Finding a crystal with the right Fermi velocity among crystals of space group P4mm

Our question: among 10 crystals of space group P4mm, which one has a Fermi velocity of 3.6 ×10⁵ m/s, to within 0.1 ×10⁵ m/s? Each candidate is calculated separately with PBEsol in Quantum ESPRESSO. The geometry of each crystal comes from an earlier relaxation with PBE, a separate method.

For every candidate, the mean atomic mass is already known. The table lists it.

```
candidate  mean atomic mass (u)
TiCo2Pd                    68.0
IrRuSiGe                   98.5
NbAlCoNi                   59.4
TiAlCoNi                   48.1
PtRuSiGe                   99.2
NiPtRu2                   114.0
TiPdPt2                   136.1
CoNi2Cu                    60.0
TiFe2Pd                    66.5
TaAlCoNi                   81.4
```

Among crystals of space group P4mm, earlier results show that the Fermi velocity is mostly higher when the mean atomic mass is higher. This guides our choice of candidate.

1. The first candidate is CoNi2Cu, and its Fermi velocity comes out as 2.6 ×10⁵ m/s.
2. The result is below the target. Following the rule of thumb, we move to a higher mean atomic mass and choose IrRuSiGe (98.5 u), which gives 4.8 ×10⁵ m/s.
3. From a linear estimate through the last two points, the target lay near a mean atomic mass of 77.5 u. The nearest candidate left was TaAlCoNi, with 81.4 u. Its result was 3.6 ×10⁵ m/s.

This crystal matches the target closely enough, and the search is complete.